Aim: to find which of 12 films that contain niobium has a surface energy of 1.1 J/m², within 0.1 J/m². The surface energy is calculated with MACE-MPA-0 in MACE, one candidate at a time. The mean nearest-neighbour distance of each candidate is known from earlier calculations and is listed below.

| candidate | crystal structure | film | mean nearest-neighbour distance (Å) |
|---|---|---|---|
| NbCuO3(100) | C2/m | 5.1 Å | 1.8626 |
| TaNbN2(100) | Imm2 | 8.9 Å | 2.1391 |
| NbAlO4(010) | Pbcn | 5.6 Å | 1.8173 |
| ZrHfNbN3(100) | P2_1/m | 11.2 Å | 2.1436 |
| Na2TaNbO6(11-20) | R-3 | 8.3 Å | 2.0102 |
| NbSi2(100) | I4/mmm | 8.2 Å | 2.6036 |
| NbW2Mo3(100) | C2/m | 9.5 Å | 2.6801 |
| NbWSi4(010) | P2_1/m | 4.6 Å | 2.5685 |
| NbGaSi2(001) | P2_1 | 10.0 Å | 2.4867 |
| HfNbO4(010) | Pmmn | 3.6 Å | 1.9532 |
| ZrNb3(010) | Cmmm | 7.2 Å | 2.7987 |
| TiNbB2(010) | Amm2 | 4.9 Å | 2.0579 |

Within films that contain niobium, the mean nearest-neighbour distance and the surface energy have so far tended to rise together, those with a larger mean nearest-neighbour distance mostly having a higher surface energy. This informs the selection.

1. The calculation of TaNbN2(100), as first candidate, yields 2.6 J/m².
2. Since the value lies above the target, NbAlO4(010) is chosen for its smaller mean nearest-neighbour distance of 1.8173 Å. Its result is 0.6 J/m².
3. Linear estimate from the last two results: a mean nearest-neighbour distance of about 1.8978 Å. The closest candidate left is NbCuO3(100), at 1.8626 Å, which gives 0.3 J/m².
4. For NbCuO3(100) the value moved in the wrong direction. The mean nearest-neighbour distance is thus not the only factor, and further candidates are calculated. Since the value lies below the target, TiNbB2(010) is chosen for its larger mean nearest-neighbour distance of 2.0579 Å. Its result is 3.3 J/m².
5. Estimate (straight line through the last two results): mean nearest-neighbour distance about 1.9147 Å. Nearest remaining: HfNbO4(010) (1.9532 Å). Result: 0.9 J/m².
6. The last two results, taken on a straight line, point to a mean nearest-neighbour distance of about 1.9619 Å. The next candidate is therefore Na2TaNbO6(11-20) (2.0102 Å), giving 1.0 J/m².

This crystal is therefore the one sought, and no further candidates are examined.